Which of 15 crystals that contain zirconium has a density of 5.394 g/cm³, within 0.300 g/cm³? We calculate the density one candidate at a time with PBE in VASP. The table lists each candidate with its known mean atomic mass.

| candidate | mean atomic mass (u) |
|---|---|
| Rb2ZrF6 (P-3m1) | 42 |
| Zr2VIr3Si3 (Amm2) | 99 |
| ZrHf3O8 (P-1) | 63 |
| ZrTaC2 (P4/mmm) | 74 |
| Zr3HfCu2 (P2/m) | 97 |
| Zr2HfTi3N6 (P3m1) | 49 |
| ZrHf2Cr2N5 (I4/mmm) | 62 |
| ZrTi3N2 (Amm2) | 44 |
| Zr3Mn (P4/mmm) | 82 |
| Zr2Co3Ni (R-3m) | 70 |
| ZrWTe4 (Pc) | 131 |
| Li5ZrP3 (C2/c) | 24 |
| ZrTa4C5 (C2/m) | 88 |
| BaCaZr2O6 (Imm2) | 46 |
| ZrNbZn2 (Amm2) | 79 |

The choice of the next candidate follows a trend seen in earlier results for crystals that contain zirconium: a higher mean atomic mass mostly accompanies a higher density.

For ZrTa4C5, the first candidate, the density comes out as 12.595 g/cm³. Since the value lies above the target, we choose Li5ZrP3, a crystal with a lower mean atomic mass (24 u). It returns 2.261 g/cm³. Too low: the next candidate needs a higher mean atomic mass. ZrHf2Cr2N5, at 62 u, yields 9.478 g/cm³. Drawing a straight line through the last two results suggests a mean atomic mass near 40 u. The nearest remaining candidate is Rb2ZrF6 (42 u), giving 3.746 g/cm³. Linear estimation gives a mean atomic mass of about 48 u for the target. Among the candidates left, Zr2HfTi3N6 lies nearest at 49 u, and its result is 7.528 g/cm³. This is too high, so a crystal with a lower mean atomic mass follows: ZrTi3N2, with 44 u. It gives 5.438 g/cm³. No further candidates need to be examined, since this crystal meets the tolerance.